Among 10 crystals that contain lanthanum, one with an effective electron mass of 0.699 mₑ within 0.010 mₑ is searched for. Each candidate is calculated in turn with PBEsol using FLEUR. The crystal structures were relaxed with r2SCAN before these calculations. For each candidate, the band gap from previous calculations is shown in the table below.

```
candidate           band gap (eV)
La2AlInO6 (R-3)               4.1
LaSc4InN6 (C2/m)              0.8
NaLi2LaSb2 (P-3m1)            0.3
La2Se2S (P-3m1)               1.7
La2HSe2F (P-6m2)              1.7
LaScAl2O6 (P4/mmm)            2.0
LaTeCl (P4/nmm)               0.6
La2HSeSF (P3m1)               1.8
KLaSn2O6 (P4/mmm)             1.5
NaLi2LaP2 (P-3m1)             0.7
```

Earlier results for crystals that contain lanthanum show that those with a larger band gap mostly have a larger effective electron mass. This is used to guide the choice of candidates.

The search starts with NaLi2LaP2, for which 0.436 mₑ is obtained. This is too low, so a crystal with a larger band gap is taken next: LaScAl2O6, with 2.0 eV. It gives 0.703 mₑ. This crystal is therefore the one that was sought, and the search ends.